Which of 12 crystals of space group Amm2 that contain oxygen has a formation energy of -2.537 eV/atom, within 0.050 eV/atom? We calculate the formation energy with PBE in Quantum ESPRESSO, one candidate at a time.

Here are the values of volume per atom for the candidates, known from earlier calculations.

```
candidate  volume per atom (Å³)
Ti2Pb2SO5                15.926
KNbO3                    13.415
Ba2TiSnO6                14.113
ScTaPb2O6                14.175
BaCu2PbO4                16.145
Sr2TiSnO6                13.203
WMoO5                    13.467
Ca2TiSnO6                13.949
K4BiAsO5                 22.539
Zr3SiO8                  11.251
CaZn3O4                  14.143
ScPb2BiO6                15.177
```

When choosing among crystals of space group Amm2 that contain oxygen, it helps that a larger volume per atom has mostly gone with a higher formation energy in earlier results for such crystals. We let this guide the search.

The first candidate is Sr2TiSnO6, and its formation energy comes out at -2.621 eV/atom. We are too low, which points to a crystal with a larger volume per atom. With 13.415 Å³, KNbO3 fits, and it gives -2.537 eV/atom. So this crystal is the one we were searching for, and we can stop here.